The task was to find a crystal with an elastic constant C33 of 134.46 GPa, within 4.00 GPa, among 10 crystals that contain aluminium. Calculations used EAM in LAMMPS, one crystal after another. We started from earlier results. The table gives the mean nearest-neighbour distance for each candidate.

```
candidate     structure  mean nearest-neighbour distance (Å)
AlCu3Pt             R3m                                 2.60
Al5Ag2             R-3m                                 2.86
AlPd7            I4/mmm                                 2.75
Al9CuAg2         P4/mmm                                 2.82
TaAl6Cu          P4/mmm                                 2.80
Al7Co2Ni2Cu4       P3m1                                 2.51
Al2Cu5Pt           R-3m                                 2.55
Al7Ag              R-3m                                 2.86
AlCoAg2            R-3m                                 2.72
AlNi               R-3m                                 2.51
```

Among crystals that contain aluminium, a larger mean nearest-neighbour distance had mostly gone with a lower elastic constant C33 in earlier results. We used this to choose.

The first candidate was AlCu3Pt. Its elastic constant C33 came out as 174.15 GPa. This was too high. We picked AlCoAg2, with a larger mean nearest-neighbour distance of 2.72 Å. The result was 212.28 GPa. Against the rule of thumb, AlCoAg2 took us further from the target. Clearly mean nearest-neighbour distance was not the only factor. The search continued. Since the value is too high, the next candidate should have a larger mean nearest-neighbour distance. For Al5Ag2 (2.86 Å), the result is 136.14 GPa. This crystal met the target of 134.46 GPa. The search ended.